At what pressure does the mean nearest-neighbour distance of CuInS2 (I-42d) reach 2.36 Å, within 0.01 Å? Calculations with HSE06 in VASP answer this. The available settings are 0, 1.5, 3, 4.5 and 6 GPa. No others can be computed.

The first run, at 3 GPa, gives 2.34 Å. So far the result is too low. We know that pressure usually brings the atoms closer together. That points to 0 GPa, which gives 2.38 Å. A straight line through the last two results points to 1.5 GPa. The nearest setting we can use is 1.5 GPa. It gives 2.36 Å. That is within the tolerance, so no further run is needed. Total: three runs.